PbSe (rock salt): the strain along [001] under uniaxial stress required for a given mean nearest-neighbour distance

For PbSe (rock salt), the strain along [001] under uniaxial stress was sought at which the mean nearest-neighbour distance equals 3.066 Å, within 0.001 Å. The answer was obtained from SCAN calculations in VASP. The answer has to be looked for among 0, +1.5, +3 and +4.5 %, since runs are possible at these settings only.

The first run, at 0 %, gave 3.075 Å. Since the first run already used an extreme setting and its value came out too high, the search could only continue in one direction. The next run was made at +3 %, which gave 3.066 Å. This lies within the tolerance, and the search was stopped after two runs.